I looked for a crystal among 12 crystals that contain manganese with a shear modulus of 44.9 GPa within 2.0 GPa, calculating one candidate at a time with SevenNet-0 in SevenNet 0.13.0. The volume per atom for each candidate, from earlier calculations:

| candidate | volume per atom (Å³) |
|---|---|
| Sr2ZrMnO6 (P4/mmm) | 13.4 |
| MnCo2Ni (P3m1) | 10.6 |
| Nb2Mn (P-3m1) | 16.2 |
| MnFeCo2Pt4 (Pmm2) | 13.8 |
| Mn3W (Fm-3m) | 12.4 |
| ZrHf3Mn8 (P3m1) | 14.2 |
| Mn3Ga2Fe3 (Amm2) | 12.0 |
| Mn2CdO4 (I4_1/a) | 12.5 |
| MnInNiRh (Pmmm) | 15.0 |
| MnCdSe2 (I4_1/amd) | 21.9 |
| MnZnCrAl9 (P-6m2) | 15.3 |
| Mn2NiCuSb2 (P-4m2) | 18.2 |

In earlier results for crystals that contain manganese, the shear modulus was mostly lower where the volume per atom was larger. I took this as the guide for the search. The first candidate is Nb2Mn, with a shear modulus of 27.4 GPa. That is too low, so the next candidate has a smaller volume per atom: Sr2ZrMnO6, at 13.4 Å³. It gives 76.0 GPa. The last two results give a linear estimate of about 15.2 Å³ for the volume per atom. Among the remaining candidates, MnZnCrAl9 is nearest at 15.3 Å³. It gives 24.8 GPa. Below the target. MnFeCo2Pt4 has a smaller volume per atom, 13.8 Å³, and gives 44.9 GPa. This is the crystal I was looking for, so the search ends here.